To establish the biaxial strain in the (001) plane at which the density of PtSn2 (fluorite) equaled 10.412 g/cm³ to within 0.009 g/cm³, a series of PET-OMat-S calculations was run in UPET. Only the settings -2.4, -1.6, -0.8 and 0 % were available for the calculations.

A first calculation was performed at 0 % and yielded 10.236 g/cm³. It is known that stretching a crystal usually lowers its density. As the current value was too low, −1.6 % was tried next and yielded 10.347 g/cm³.

Drawing a straight line through the last two points gave an estimate of about −2.54 %. The nearest available setting was −2.4 %, which gave 10.414 g/cm³. This met the target of 10.412 g/cm³ within the tolerance, completing the search after three runs.